# A computational search of crystals that contain zinc for a specified longitudinal speed of sound

We search 11 crystals that contain zinc for one with a longitudinal speed of sound of 7.83 km/s to within 0.10 km/s, computing each candidate in turn with CHGNet 0.3.0 in the chgnet package. The following table gives the known mean atomic mass of every candidate.

```
candidate,mean atomic mass (u)
ZnCd3Te4 (P-43m),114.13
ZnAl2O4 (spinel),26.19
TiZn4SiO8 (F-43m),33.25
HfZn2 (cubic Laves),103.08
CaZn5 (P6/mmm),61.16
ZnCd5O6 (P31m),60.29
MgZnTe2O8 (P2),39.41
ZnCdCo4O8 (F-43m),38.68
MgZnW2O8 (P2),48.78
ZnCdNi4O8 (I-4m2),38.61
Zn2CdO3 (Cmc2_1),48.53
```

Earlier results for crystals that contain zinc show that a higher mean atomic mass mostly goes with a lower longitudinal speed of sound, which guides the choice of candidates. Starting with ZnCd5O6, we obtain a longitudinal speed of sound of 4.33 km/s. The result falls short of the target. We turn to ZnAl2O4, whose mean atomic mass is lower at 26.19 u, and obtain 7.86 km/s. This is the crystal sought, and the search ends after two runs.